Biaxial strain in the (10-10) plane as a means of setting the density of SiC (P3m1)

For SiC (P3m1), the biaxial strain in the (10-10) plane is sought that yields a density of 3.242 g/cm³, with a tolerance of 0.010 g/cm³. Answers are obtained from PET-OMAD-S calculations carried out with UPET. The available runs are restricted to settings of -2, -1, 0, +1 and +2 %.

The first run, at -2 %, gives 3.324 g/cm³. The value obtained so far is too high. Since stretching a crystal usually lowers its density, the next run used 0 %, which gave 3.216 g/cm³. With the target enclosed by the results at -2 % and 0 %, we proceed to -1 %, which lies between them, and obtain 3.270 g/cm³. Results for the neighbouring settings -1 % and 0 % lie on either side of the target of 3.242 g/cm³, and neither is within the tolerance. The best available setting is thus 0 %, which gives 3.216 g/cm³. Interpolating linearly between the two results yields an estimate of about -0.5 %.

For reference, the complete sequence of runs is given in the following table.

```
strain (%),density (g/cm³)
-2,3.324
0,3.216
-1,3.270
```